ScInO3 (R3c): vary biaxial strain in the (10-10) plane until the density is 5.454 g/cm³ (tolerance 0.006 g/cm³). Calculated with MACE-MPA-0 using MACE 0.3.16. Runs are available only at -1, -0.5, 0, +0.5 and +1 %.

The first calculation, at 0 %, gives 5.466 g/cm³. The result is too high, and stretching a crystal usually lowers its density. That points to +1 %, which was run next and gives 5.404 g/cm³.

Bracketed by 0 % and +1 %. Run at +0.5 %, in between: 5.435 g/cm³. No setting meets the tolerance. 0 % and +0.5 % are neighbouring settings and the target of 5.454 g/cm³ lies between their results, but neither is close enough. Closest: 0 %, at 5.466 g/cm³. Linear interpolation between the two reaches the target at about +0.19 %.